We are looking for a density of states near the Fermi level of 0.8 states/eV per atom, within 0.1 states/eV per atom, among 10 crystals of space group P-4m2. The density of states near the Fermi level is calculated for one crystal at a time, with PBE in the unnamed plane-wave code. Here is the volume per atom of each candidate, taken from earlier calculations.

```
candidate,volume per atom (Å³)
Al2Fe3Mo3C2,12.67
Ge3Pb,28.48
La2GaNiSb4,25.57
Hg2PbP2,24.10
Zn2PbP2,20.12
GeSn3,33.39
ZnCuO2,12.04
Cd2PbP2,23.84
V3Ga2Fe3N2,11.43
GePb2C,26.08
```

For crystals of space group P-4m2, earlier results show the volume per atom and the density of states near the Fermi level mostly moving in opposite directions, so a larger volume per atom suggests a lower density of states near the Fermi level. That guides our choice. Our first calculation is for La2GaNiSb4, and it gives a density of states near the Fermi level of 0.4 states/eV per atom. Since the result is too low, Al2Fe3Mo3C2 comes next. Its volume per atom of 12.67 Å³ is smaller. The calculation gives 0.8 states/eV per atom. That matches the target of 0.8 states/eV per atom, so the search ends with this crystal.